At which biaxial strain in the (001) plane does the density of Li6BrClO2 (P4/mmm) reach 2.496 g/cm³, within 0.006 g/cm³? This was determined with MACE-MPA-0 calculations in MACE. Runs are restricted to -2, -1, 0, +1 and +2 %.

Starting at 0 %, the calculation yields 2.528 g/cm³. It is known that stretching a crystal usually lowers its density. With the current value too high, +2 % is chosen next and yields 2.463 g/cm³. Next, +1 % is chosen as the available setting nearest to +1.0 %, where a straight line through the last two results meets the target. It gives 2.496 g/cm³. This lies within the tolerance, so the search ends here.